The task is to find, among 16 point defects in crystals that contain gallium, the one with a maximum gap near the Fermi level of 2.145 eV within 0.100 eV. Calculations with r2SCAN in the unnamed code treat the candidates one by one.

Earlier calculations give the distance to the site's neighbours of each candidate, as the following table lists.

```
candidate,crystal structure,defect,mean distance to neighbours (Å)
Sc2GaInN4,R-3m,"Sn-doped, cell of 32 atoms",2.2115
AlGaIn2Sb3As,Cm,"Hg-doped, cell of 32 atoms",2.7392
Ga2In2AsP3,Cmm2,"S-doped, cell of 32 atoms",2.5486
GaN,wurtzite,2.78% Re,2.0235
RbGaSbH,P3m1,"Te-doped, cell of 36 atoms",2.7960
Ga3As2P,P3m1,"12.5% Bi, +0.5% biaxial strain in the (0001) plane",2.6262
Ga7Sb3As3P,P1,"Si-doped, cell of 28 atoms",2.4893
Al2Ga2SnO8,C2/m,2.5% Cl,2.4117
Al4Ga4As5P3,Pm,"Si-doped, cell of 32 atoms",2.3649
Ga2InP3,Cm,"Sn-doped, −3.6% biaxial strain in the (11-20) plane, cell of 24 atoms",2.5840
ScAl2GaN4,Pm,"Hf-doped, +3% biaxial strain in the (010) plane, cell of 32 atoms",2.0831
GaAlSb2,R3m,"Pb-doped, cell of 28 atoms",2.9403
Ga2Te5,I4/m,12.5% Zn,2.6670
GaIn2AsP2,Cc,25% Sn,2.6426
Ga2S3,P6_1,"As-doped, cell of 30 atoms",2.4205
LaGaO3,R-3c,"Cd-doped, cell of 30 atoms",2.1547
```

In earlier results for point defects in crystals that contain gallium, the maximum gap near the Fermi level is mostly smaller when the distance to the site's neighbours is larger. The candidates are chosen with this in mind. Starting with Hg-doped AlGaIn2Sb3As, the search obtains 0.232 eV. Since the value lies below the target, the search picks Si-doped Al4Ga4As5P3, whose distance to the site's neighbours of 2.3649 Å is smaller. It gives 0.980 eV. The result falls short of the target. The search moves to a smaller distance to the site's neighbours and takes Hf-doped ScAl2GaN4 (2.0831 Å), which gives 2.921 eV. The last two results, joined by a straight line, point to a distance to the site's neighbours of about 2.1958 Å. Sn-doped Sc2GaInN4 (2.2115 Å) lies nearest and gives 2.199 eV. This crystal is the one the search looks for, so the search stops here.